Setting the pressure of InSb (zinc blende) by adjustment of the volume per atom

Calculations with VASP, using revPBE, are employed to determine the volume per atom at which the pressure of InSb (zinc blende) equals 3.0 GPa to within 0.3 GPa. Calculations are, however, available only at 33.984, 34.956, 36.035, 36.787, 37.538, 38.289 and 39.039 Å³, so the answer must be drawn from these settings alone.

At 33.984 Å³, the calculation yields 4.3 GPa. Because a smaller volume means a higher pressure, a value that is too high indicates which side of the range to explore. The next run, at 34.956 Å³, yields 2.9 GPa.

The result lies within the tolerance, so no further runs are needed. By interpolation, the setting that gives precisely 3.0 GPa is about 34.887 Å³.